We search 13 crystals that contain tin for one with a minimum direct gap of 0.98 eV to within 0.10 eV, computing each candidate in turn with r2SCAN in VASP 6.6.1. Before the calculations, each crystal structure was relaxed with PBEsol.

The table lists each candidate with its known mean atomic mass.

| candidate | structure | mean atomic mass (u) |
|---|---|---|
| Ba2SrSn3O9 | Cmmm | 57.49 |
| Hf3SnO8 | P3m1 | 65.18 |
| Hf2Cd3SnO9 | P3m1 | 63.79 |
| SnO2 | I-42d | 50.24 |
| TiSnPb2O6 | Fm-3m | 67.70 |
| Rb2SnPbIBr5 | Pmmm | 102.33 |
| SnSiO4 | P6_3mc | 35.13 |
| SnPb2TeSe2 | Imm2 | 136.44 |
| Zn2SiSnO6 | R3 | 37.35 |
| Ag2SiSnCO7 | P2_1/m | 40.54 |
| GeSnO4 | Pmn2_1 | 42.56 |
| SnO2 | C222_1 | 50.24 |
| Si2GeSnO8 | Cmm2 | 31.29 |

Guided by earlier results for crystals that contain tin, in which the minimum direct gap is mostly smaller where the mean atomic mass is higher, the search proceeds accordingly.

Starting with Ag2SiSnCO7, we obtain a minimum direct gap of 2.18 eV.

The result exceeds the target. We turn to TiSnPb2O6, whose mean atomic mass is higher at 67.70 u, and obtain 3.11 eV.

The rule of thumb fails for TiSnPb2O6, whose result moved away from the target. The mean atomic mass alone does not decide the outcome. To lower the result, the search moves to a higher mean atomic mass with Rb2SnPbIBr5 (102.33 u), which gives 0.91 eV.

No further candidates need to be examined, since this crystal meets the tolerance.